**Value of biaxial strain in the (010) plane giving a required band gap for WMo3S8 (Pmm2)**

At which biaxial strain in the (010) plane does the band gap of WMo3S8 (Pmm2) reach 1.330 eV, within 0.010 eV? Calculations with HSE06@PBE in GPAW answer this. Structures were relaxed beforehand with PBE+D3(BJ). Runs are possible only at the following settings: -2.4, -1.2, 0, +1.2 and +2.4 %.

At 0 % the result is 1.259 eV.

Too low. With one run the direction is unknown, so a second run is made at +2.4 %: 1.079 eV.

A linear estimate through the last two results gives about -0.9 %. Nearest available is -1.2 %: 1.292 eV.

A straight line through the last two runs reaches the target at about -1.8 %. The nearest available setting, -2.4 %, gives 1.335 eV.

That meets the target: -2.4 %, with 1.335 eV.